Using PBE in VASP 6.6.1, the volume per atom of Sc4AlIn2N7 (R3m) is calculated at several values of the strain along [0001] under uniaxial stress until it comes to 11.585 Å³, within 0.010 Å³. The available settings are -1.5, -0.75, 0, +0.75 and +1.5 %. Runs at other values are not possible.

Starting at +1.5 %, the value comes out as 11.647 Å³. The value so far is too high. Since stretching a crystal usually gives it more volume, the next setting should lie on the side that corrects this, so the next run uses +0.75 %. It gives 11.590 Å³. The result falls within the tolerance. No further runs are needed.